Which strain along [100] under uniaxial stress gives Ga4SbAsP2 (Amm2) the wanted density

We searched for the strain along [100] under uniaxial stress that gave Ga4SbAsP2 (Amm2) a density of 4.958 g/cm³, within 0.008 g/cm³. The calculations used r2SCAN in the unnamed code. The answer had to come from runs at -3, -1.5, 0, +1.5 and +3 %. Those were the only settings allowed.

The search began at −1.5 %, which gave 4.918 g/cm³. So far the result was too low. It is known that stretching a crystal usually lowers its density. That pointed to −3 % as the next setting. The run gave 4.963 g/cm³. This lay within the tolerance of the target, so we stopped. Interpolating between the runs, exactly 4.958 g/cm³ would have been reached at about −2.83 %.